The maximum zone-centre phonon frequency without LO shift of 10 crystals of space group P3m1 is to be calculated with Stillinger-Weber in LAMMPS 22 Jul 2025, one candidate at a time, until one meets 199.72 cm⁻¹ within 5.00 cm⁻¹. Earlier calculations provide the mean nearest-neighbour distance for every candidate, as summarised below.

```
candidate   mean nearest-neighbour distance (Å)
Zn3HgSeS3                                2.3883
Hg8SeS7                                  2.5408
Hg3Te2S                                  2.6610
Cd4TeSe2S                                2.6083
Zn5HgTeS5                                2.3915
Cd4Se3S                                  2.5812
Hg4TeSe2S                                2.6186
Cd5HgTe6                                 2.8029
Zn3CdSe2S2                               2.4213
Zn4TeSe2S                                2.4491
```

Earlier results for crystals of space group P3m1 show that those with a larger mean nearest-neighbour distance mostly have a lower maximum zone-centre phonon frequency without LO shift, and this guided the choice of candidates.

We begin with Hg8SeS7, which gives 347.39 cm⁻¹. With the result too high, the search moves to Cd5HgTe6, whose mean nearest-neighbour distance of 2.8029 Å is larger, and obtains 203.16 cm⁻¹. That places it within the tolerance, and the search concludes after two runs.